Candidates are drawn from 11 crystals that contain zinc, and for each in turn the effective electron mass is calculated with LDA in SIESTA 5.4.2. The aim is a value of 0.555 mₑ, within 0.010 mₑ. The crystal structures had previously been relaxed with PBE. The band gap of each candidate is known from earlier calculations and is listed below.

\begin{tabular}{lrr}
\hline
candidate & structure & band gap (eV) \\
\hline
Li2Zn2AsP & R3m & 0.87 \\
HfZnF6 & Fm-3m & 6.44 \\
Zn4Si3GeN8 & P1 & 2.84 \\
MgHf2ZnO6 & Pmc2\_1 & 3.52 \\
Zn3GeO4 & P3m1 & 0.59 \\
MgZn4S5 & R3m & 2.14 \\
MgZnGa4O8 & F-43m & 2.59 \\
ZnIn2Se4 & I-42m & 0.65 \\
ZnAlInO4 & R3m & 1.81 \\
Sc2ZnO4 & spinel & 2.93 \\
MgZnSi2O6 & Pmc2\_1 & 4.45 \\
\hline
\end{tabular}

The choice is guided by earlier results for crystals that contain zinc, in which a larger band gap is mostly accompanied by a larger effective electron mass.

The search begins with ZnAlInO4, which gives 0.246 mₑ. With the result below the target, HfZnF6 follows, having a band gap of 6.44 eV, which is larger. Its result is 0.554 mₑ. That result is within the tolerance, and this crystal is therefore the one sought.